This section determines the strain along [001] under uniaxial stress at which the product of resistivity and mean free path of ScS (rock salt) reaches 8.65 ×10⁻¹⁶ Ω m², within 0.01 ×10⁻¹⁶ Ω m². The question is answered by calculations with r2SCAN in the unnamed plane-wave code. For this purpose, computations are limited to the values 0, +0.8, +1.6 and +2.4 %.

The search begins at +2.4 %, where the result is 8.73 ×10⁻¹⁶ Ω m². At the limit of the range the value obtained was higher than required. The search therefore moves inward to +0.8 %, for which the calculation gives 8.62 ×10⁻¹⁶ Ω m².

The last two runs, joined by a straight line, indicate the target at roughly +1.24 %. The closest setting that can be used is +1.6 %, where the result is 8.65 ×10⁻¹⁶ Ω m². The target is thereby reached within the tolerance, and the search closes after three runs.